# Choice of a crystal with a prescribed minimum direct gap from films with (11-20) faces that contain bromine

Among 12 films with (11-20) faces that contain bromine, one with a minimum direct gap of 3.935 eV, within 0.100 eV, was sought by calculating candidates in sequence with GPAW and PBEsol. Earlier calculations give the mean nearest-neighbour distance for every candidate, as shown below.

```
candidate        crystal structure   film  mean nearest-neighbour distance (Å)
TlSbPBr(11-20)                 R3m  4.0 Å                               2.6885
Cs2NaBr3(11-20)              P-3m1  9.5 Å                               3.1910
Cd2AsBr(11-20)                P3m1  4.4 Å                               2.5514
Hg2PBr(11-20)                  R3m  8.6 Å                               2.4754
NaAgBrCl(11-20)                R3m  6.1 Å                               2.5831
CuAgBrCl(11-20)               P3m1  6.0 Å                               2.3714
CaCdAsBr(11-20)              P-6m2  9.6 Å                               2.6865
Cs2BrCl(11-20)                R-3m  5.0 Å                               3.2849
Tl3IBr2(11-20)               P-6m2  4.5 Å                               3.0827
CuAgBr2(11-20)                 R3m  4.1 Å                               2.4058
Tl2BrCl(11-20)                R-3m  9.1 Å                               2.9860
Ca2BrN(11-20)                 R-3m  3.7 Å                               2.3849
```

In earlier results for films with (11-20) faces that contain bromine, those with a larger mean nearest-neighbour distance mostly had a larger minimum direct gap. I relied on this when choosing the next candidate.

1. I began with NaAgBrCl(11-20), which gave 2.518 eV.
2. The value was too low. Tl2BrCl(11-20) has a larger mean nearest-neighbour distance (2.9860 Å) and gave 2.826 eV.
3. As the result was below the target, the next candidate needed a larger mean nearest-neighbour distance. Cs2BrCl(11-20), with 3.2849 Å, gave 4.272 eV.
4. A straight line through the last two results put the target at a mean nearest-neighbour distance of about 3.2152 Å. Of the remaining candidates, Cs2NaBr3(11-20) came nearest (3.1910 Å) and gave 3.871 eV.

That places the crystal within the tolerance, and the search among the candidates ended there.